The task is to find which of 14 crystals of three elements has a longitudinal speed of sound of 5.795 km/s, to within 0.200 km/s. The longitudinal speed of sound is calculated for one candidate at a time with MACE-MPA-0 in MACE.

Values of volume per atom from earlier calculations are available for all candidates and are given here.

```
candidate	structure	volume per atom (Å³)
Sc3In2N5	R-3m	12.0
NbWSi2	Pmc2_1	14.8
Co2AgIr	Pmm2	13.9
AlGaBi2	Cm	33.0
InCoSn2	P-6m2	22.4
Ti3Al2Mo	P-3m1	15.8
GaInAs2	R3m	26.8
Cu3AsSe4	P-43m	22.3
Hf3V2N5	Immm	10.8
EuSnN2	P3m1	17.9
Fe3Ni3Sn2	P-6m2	13.6
YNbO4	P2_1/c	13.6
Co3Bi2Te2	C2/m	22.9
Ta3Nb2C5	C2/m	11.3
```

Among crystals of three elements, a larger volume per atom has generally gone with a lower longitudinal speed of sound in earlier results, and the search is steered accordingly. EuSnN2 was calculated first and gives 3.313 km/s. The value falls short of the target. We therefore moved to Hf3V2N5, whose volume per atom is smaller at 10.8 Å³, and obtained 5.833 km/s. The search is complete after two runs: Hf3V2N5, with a value of 5.833 km/s.